## Searching crystals of space group Imm2 for a given Debye temperature

For 12 crystals of space group Imm2 I look for a Debye temperature of 165.9 K, allowing 10.0 K. The Debye temperature is calculated in UPET 0.3.1 with PET-OMAD-S, one candidate after another. From earlier calculations, the candidates have the mean nearest-neighbour distances shown here.

```json
[
  {"candidate": "Cd3SeS2", "mean nearest-neighbour distance (Å)": 2.540},
  {"candidate": "Ti3Al6CuPt2", "mean nearest-neighbour distance (Å)": 2.671},
  {"candidate": "Mg3SeS2", "mean nearest-neighbour distance (Å)": 2.465},
  {"candidate": "Si9Pb", "mean nearest-neighbour distance (Å)": 2.374},
  {"candidate": "Mg3Se2S", "mean nearest-neighbour distance (Å)": 2.491},
  {"candidate": "Si9Ge", "mean nearest-neighbour distance (Å)": 2.355},
  {"candidate": "Si9Sn", "mean nearest-neighbour distance (Å)": 2.370},
  {"candidate": "TaWMo2Si4Ge4", "mean nearest-neighbour distance (Å)": 2.637},
  {"candidate": "AlGaInSb3", "mean nearest-neighbour distance (Å)": 2.688},
  {"candidate": "Cd2HgSeS2", "mean nearest-neighbour distance (Å)": 2.546},
  {"candidate": "MgZnHgTe3", "mean nearest-neighbour distance (Å)": 2.721},
  {"candidate": "Al2GaSb2N", "mean nearest-neighbour distance (Å)": 2.177}
]
```

Among crystals of space group Imm2, a larger mean nearest-neighbour distance has mostly gone with a lower Debye temperature in earlier results. I let this guide which candidate to try. I start with Al2GaSb2N and obtain 323.9 K. Too high. I therefore pick Si9Pb, whose mean nearest-neighbour distance is larger at 2.374 Å, and obtain 404.7 K. The result for Si9Pb moved away from the target, against the rule of thumb, so mean nearest-neighbour distance is not all that counts. I continue the search. To bring the value down I take Ti3Al6CuPt2, whose mean nearest-neighbour distance of 2.671 Å is larger. It yields 397.8 K. That is too high, so I turn to a crystal with a larger mean nearest-neighbour distance: MgZnHgTe3, whose mean nearest-neighbour distance is 2.721 Å. It gives 162.3 K. The search is complete after four runs, since this is the crystal sought.